What we set out to find was the share of Co replaced by Ni that brought the linear thermal expansion coefficient at 300 K of CoSi2 (fluorite) to 8.2 ×10⁻⁶/K within 0.2 ×10⁻⁶/K, using PET-OMAD-S calculations in UPET 0.3.1. Only the settings 0, 25, 50, 75 and 100 % are admissible for the calculations.

The first run, at 100 %, gave 11.3 ×10⁻⁶/K. That first run, at the outermost setting, gave a value that was too high. Nothing lay past it, so we went the other way to 75 %, and the result was 9.9 ×10⁻⁶/K. Joining the last two results with a straight line pointed to about 45 % for the target. The run at 50 %, the nearest available setting, gave 9.0 ×10⁻⁶/K. A straight line through the last two runs reached the target at about 28 %. The nearest setting available was 25 %, and it gave 8.1 ×10⁻⁶/K. This result was close enough to the target of 8.2 ×10⁻⁶/K, and the search ended after four runs.